Here the task is to find the strain along [100] under uniaxial stress that brings the volume per atom of In2SbAs (C222) to 25.71 Å³, with a tolerance of 0.01 Å³. The runs are done with PBE in Quantum ESPRESSO. The runs I have available cover -1.5, -1, -0.5 and 0 % and nothing in between.

I begin at 0 %, which gives 25.88 Å³. The current result is too high. I use the fact that stretching a crystal usually gives it more volume, so -1 % is the natural next step. It gives 25.76 Å³. If the value changed linearly, the target would be reached at about -1.42 %. The closest available setting is -1.5 %. It gives 25.71 Å³. The result lies within the tolerance of the target, so I am done after three runs.